### Finding the share of Te replaced by Se that gives CdTe (wurtzite) a chosen volume per atom

For CdTe (wurtzite), we search for the share of Te replaced by Se that brings the volume per atom to 28.93 Å³, allowing a deviation of 0.30 Å³. All runs use bond-order in LAMMPS. Only the following settings are available for runs: 0, 25, 50, 75 and 100 %.

The run at 100 % comes first and gives 27.62 Å³. An initial calculation at the limit of the range gave a value below the target. Only settings in one direction are therefore left, and 50 % follows with 30.64 Å³.

A straight line through the last two runs reaches the target at about 78 %. The nearest available setting is 75 %, which gives 29.08 Å³. The value falls within the tolerance, so no further runs are needed. In all, the search took three runs.